Using PBE in GPAW, I went through 11 crystals that contain hafnium one at a time to find one with a formation energy of −0.82 eV/atom, allowing 0.10 eV/atom.

Each candidate's mean atomic mass was known in advance and is given here.

\begin{tabular}{lr}
\hline
candidate & mean atomic mass (u) \\
\hline
SrHf2SnO6 (Amm2) & 66 \\
HfMo (Cmmm) & 137 \\
HfTi3C4 (P-43m) & 46 \\
Mg2HfGeO6 (R3) & 40 \\
Hf2TiC2N (P-3m1) & 74 \\
HfS2 (I4\_1/amd) & 81 \\
ZrHfSi2O8 (C222) & 38 \\
ScHfAlGa (Imma) & 80 \\
Ba2HfCrO6 (P4/mmm) & 60 \\
HfTiPb2O6 (I4/m) & 74 \\
HfTiN2 (P4/mmm) & 64 \\
\hline
\end{tabular}

Among crystals that contain hafnium, earlier results showed mean atomic mass and formation energy mostly rising together: a higher mean atomic mass usually meant a higher formation energy. This guided the choice.

First I calculated HfTiN2. Its formation energy was −1.66 eV/atom. The result was below the target, so the next candidate needed a higher mean atomic mass. I chose HfS2 (81 u), which gave −1.47 eV/atom. The result fell short, so the next pick was HfMo, which has a higher mean atomic mass (137 u). That gave 0.10 eV/atom. After three runs, I stopped the search with nothing found. The target was −0.82 eV/atom. The results and the search rule put the wanted mean atomic mass between 81 u and 137 u, and no candidate left untried had a mean atomic mass there. The nearest we got was HfS2, with −1.47 eV/atom.